At what strain along [0001] under uniaxial stress does TaAgO3 (R-3c) have a band gap of 3.213 eV, within 0.004 eV? HSE06 runs in VASP are used to find out. Structures come from an earlier relaxation with PBEsol. At -1.5, -0.75, 0, +0.75 and +1.5 % a run is possible, and at no other setting.

Run one: -0.75 %, giving 3.203 eV. Below target. A second run at 0 % is needed to see the direction, and it gives 3.181 eV.

The step made things worse. So the next run goes the opposite way, to -1.5 %, and returns 3.221 eV. No setting hits the target. -1.5 % and -0.75 % are neighbours, and 3.213 eV lies between their results, but neither result is within the tolerance. Closest is -1.5 %, with 3.221 eV. A straight line between the two reaches 3.213 eV at about -1.17 %.

All runs described above are listed below in the order they were made.

```
strain (%)  band gap (eV)
-0.75               3.203
0                   3.181
-1.5                3.221
```